Among 12 crystals that contain aluminium, I looked for one with a formation energy of -2.907 eV/atom, within 0.100 eV/atom. I calculated the formation energy with MACE-MPA-0 in MACE, one candidate at a time.

Each candidate's volume per atom is known from earlier calculations and is given in the following table.

```
candidate  structure  volume per atom (Å³)
YAlRu3Si    P6_3/mmc                16.534
KHf2AlO6      P4/mmm                13.789
NaHf2AlO6     P4/mmm                13.540
Sc5AlN6         C2/m                11.044
TiAlCoCu        Pmmm                13.003
AlGaW6          Pm-3                15.543
TiAlW          P-6m2                15.771
AlCuRe2         Pmmm                14.067
Al4Pt           I4/m                15.509
Zr3HfAl12       Amm2                17.108
AlB2Sb2P        P3m1                18.632
YTiAl2O6      P4/mmm                 9.938
```

For crystals that contain aluminium, the earlier data suggest a pattern: the volume per atom and the formation energy mostly rise together. So when I needed a higher formation energy, I looked at candidates with a larger volume per atom.

1. The first candidate was AlCuRe2. Its formation energy came out as 0.198 eV/atom.
2. To bring the value down, I turned to a crystal with a smaller volume per atom. That was Sc5AlN6, at 11.044 Å³, which gave -1.784 eV/atom.
3. The value lies above the target, so I went on to YTiAl2O6, whose volume per atom is smaller (9.938 Å³). It gave -2.863 eV/atom.

That matches the target of -2.907 eV/atom within the tolerance, which makes this crystal the one sought. The search took three runs.